The aim of this search is a maximum zone-centre phonon frequency without LO shift of 319.08 cm⁻¹ within 9.00 cm⁻¹ among 12 crystals of space group Im-3m. The maximum zone-centre phonon frequency without LO shift of each candidate was calculated individually with PBEsol in VASP 6.6.1. For reference, the candidates and their bulk modulus, known from earlier calculations, are:

```
candidate	bulk modulus (GPa)
Cs3RbF4	32.2
Cs4ZnCl6	12.3
TiAl3Ni4	174.7
K4Br3Cl	19.3
Cs3RbCl4	19.0
Cs3RbI4	13.0
Al3Ni4Sn	166.7
In4Pt	70.0
Rb4Br3Cl	17.8
Cs3RbBr4	16.0
Cs4Br3Cl	16.4
Al3InNi4	164.0
```

Earlier results for crystals of space group Im-3m show that those with a higher bulk modulus mostly have a higher maximum zone-centre phonon frequency without LO shift. I used this to guide the choice of the next candidate.

The maximum zone-centre phonon frequency without LO shift of TiAl3Ni4, the first candidate, is 352.98 cm⁻¹.

The value is above the target. Moving to a lower bulk modulus, I calculated Al3InNi4, whose bulk modulus is 164.0 GPa, and found 316.27 cm⁻¹.

With this result, the crystal meets the target value 319.08 cm⁻¹, and no further candidates were needed.